Target: an electronic permittivity of 3.19, within 0.20. The candidates are 11 crystals with the zinc-blende structure. We run PBEsol calculations in VASP 6.6.1, one crystal after another.

The table below shows the band gap for each candidate. These values come from earlier calculations.

```
candidate  band gap (eV)
MgO                3.501
BP                 1.109
BN                 4.284
ScP                1.506
BeS                2.914
GaN                1.728
AlAs               1.339
MgTe               2.346
BAs                1.077
MgSe               2.523
ScAs               1.478
```

Earlier results for crystals with the zinc-blende structure show a trend. Those with a larger band gap mostly have a lower electronic permittivity. We use this to guide the choice. First up is MgTe, with an electronic permittivity of 5.58. Above target. The next choice is MgO, with a larger band gap of 3.501 eV. Its result is 3.06. This is the crystal the search was after. It took two runs to find it.